We sought, among 9 crystals with the Heusler structure, one with a volume per atom of 36.05 Å³, within 0.70 Å³. The volume per atom was calculated for one candidate at a time, using r2SCAN in VASP 6.6.1. The table below lists the known mean atomic mass of each candidate.

```
candidate,mean atomic mass (u)
Sr2AuP,100.80
MnNi2Hg,93.23
MgZnNi2,51.77
Ba2AgSb,126.07
LiAg2Sn,85.35
TiCo2Hg,91.58
Ca2AuP,77.03
InNi2Ag,85.02
Ba2AuP,125.65
```

The choice of the next candidate was based on earlier results for crystals with the Heusler structure, in which a higher mean atomic mass mostly accompanies a larger volume per atom. The first candidate, Ba2AuP, gives a volume per atom of 30.54 Å³. Being too low, the value calls for a higher mean atomic mass. For Ba2AgSb, with 126.07 u, the result is 36.06 Å³. No other candidates were needed, because this crystal meets the target of 36.05 Å³ within the tolerance.